Using MACE 0.3.16 with MACE-MPA-0, candidates from 10 crystals that contain niobium are calculated one by one until one has a longitudinal speed of sound of 5.961 km/s within 0.100 km/s.

Earlier calculations give the volume per atom of each candidate:

| candidate | structure | volume per atom (Å³) |
|---|---|---|
| HfTa2NbN4 | P2/m | 11.139 |
| Nb4CN3 | Fmm2 | 11.083 |
| Na2TaNbO6 | Fm-3m | 12.753 |
| TaNbC | P-3m1 | 13.906 |
| Na2NbBiO6 | R-3 | 13.092 |
| TiNb2 | CdI2 type | 17.945 |
| HfTa2NbC4 | R3m | 11.513 |
| NbAg3Te3Se | Ima2 | 33.135 |
| Nb6SnPb | Pm-3 | 19.158 |
| NbGeO4 | R-3m | 10.632 |

Earlier results for crystals that contain niobium show that those with a larger volume per atom mostly have a lower longitudinal speed of sound. This guides the choice.

First up: Nb6SnPb, with a longitudinal speed of sound of 4.810 km/s. That is too low, so a crystal with a smaller volume per atom is next: TaNbC, whose volume per atom is 13.906 Å³. It gives 5.928 km/s. This crystal is the one sought, matching 5.961 km/s. The search ends after two runs.